## Which biaxial strain in the (001) plane gives BaTiO3 (cubic perovskite) the required density

PBEsol calculations in GPAW locate the biaxial strain in the (001) plane that gives BaTiO3 (cubic perovskite) a density of 6.07 g/cm³, within 0.01 g/cm³. The setup permits calculations at -0.8, 0, +0.8 and +1.6 % and at no other settings.

A first calculation at 0 % returns 6.13 g/cm³. The current result is too high, and stretching a crystal usually lowers its density. The search therefore tries +0.8 % next and obtains 6.07 g/cm³. That result meets the tolerance, and the search ends after two runs.